Goal: find the share of Sb replaced by Bi that gives MgAgSb (half-Heusler) a lattice parameter a of 6.631 Å, to within 0.008 Å. Each run is a PBEsol calculation in VASP 6.6.1. The search is limited to 0, 25, 50, 75 and 100 %. Runs at other settings are not possible.

At 25 %, the first run gives 6.509 Å. That is too low. We need a second point to see the trend and choose 50 %. The result is 6.549 Å. The change was in the right direction but too small. A run further on, at 75 %, gives 6.591 Å. The linear estimate is about 99 %. We use 100 %, the nearest setting, and obtain 6.632 Å. This lies within the tolerance of the target. The search took four runs.